Target: defect formation energy of 3.2 eV ± 0.2 eV among 11 indium vacancies. Candidates are calculated one by one with PBEsol in VASP. Each candidate's outward shift of the neighbours is already known from earlier calculations, as listed below.

```
candidate,crystal structure,defect,mean outward shift of neighbours (Å)
GaIn4As5,R3m,"In vacancy (site 2 of 4), cell of 29 atoms",-0.42
ScGaIn2N4,P3m1,"In vacancy (site 1 of 2), cell of 31 atoms",0.15
Al2GaIn3N6,P31m,"In vacancy, cell of 35 atoms",0.05
MnIn2FeO6,P-6m2,"In vacancy, cell of 29 atoms",0.29
GaIn3O6,R3,"In vacancy (site 1 of 3), cell of 39 atoms",0.15
AlGa3In4N8,P3m1,"In vacancy (site 2 of 4), cell of 47 atoms",0.08
AlIn2As3,I-4m2,"In vacancy, cell of 29 atoms",-0.41
KIn9Ni2,P6/mmm,"In vacancy (next to 8 In and 2 Ni), cell of 23 atoms",-0.06
GaInAsP,R3m,"In vacancy, cell of 27 atoms",-0.45
Ga2InSb3,Cm,"In vacancy (site 2 of 2), cell of 23 atoms",-0.41
In5AsP4,Cm,"In vacancy (site 4 of 5), cell of 29 atoms",-0.27
```

Earlier results for indium vacancies show that those with a larger outward shift of the neighbours mostly have a higher defect formation energy. This guides the choice of the next candidate.

Run 1, the In vacancy in Al2GaIn3N6: 6.1 eV.

Too high. The In vacancy in In5AsP4, whose outward shift of the neighbours is -0.27 Å, is smaller in outward shift of the neighbours and gives 4.2 eV.

Linear estimate: target near outward shift of the neighbours -0.44 Å. The In vacancy in GaInAsP, at -0.45 Å, is closest among those left and gives 2.5 eV.

To bring the value up, the In vacancy in AlIn2As3 is chosen for its larger outward shift of the neighbours (-0.41 Å). Result: 3.4 eV.

The search ends with the In vacancy in AlIn2As3 at 3.4 eV. Target 3.2 eV, four runs in total.